Finding the biaxial strain in the (001) plane that gives Rb2TiCu2S4 (P4_2/mcm) a chosen band gap

In this search, the setting that changes is the biaxial strain in the (001) plane, and the goal is a band gap of 1.72 eV for Rb2TiCu2S4 (P4_2/mcm), within 0.01 eV. All runs use TPSS in Quantum ESPRESSO. Before these calculations, each structure was relaxed with another method, r2SCAN. Only the following settings can be computed: -0.5, 0, +0.5 and +1 %.

The first run, at +1 %, gives 1.79 eV. The first run already used a setting at one end of the available range, and its result came out too high. That leaves only settings on one side to try, so the next run uses 0 %. It gives 1.72 eV. This result is within the tolerance, which brings the search to an end.